At which biaxial strain in the (001) plane does AlInAsN (Pmm2) have an in-plane stress of 1.9 GPa, within 0.2 GPa? To find out, we run PBE calculations in Quantum ESPRESSO 7.5 at several settings. Calculations are available only at -1.5, -0.75, +0.75 and +1.5 %, so the answer has to be chosen from among these settings.

We begin at +0.75 % and obtain 0.9 GPa. The result up to now is too low. It is known that more stretching needs more tensile stress, so the setting should be changed in that sense, and we therefore try +1.5 %, obtaining 1.8 GPa. Since this lies within the tolerance of the target value, we stop here, having made two runs in total.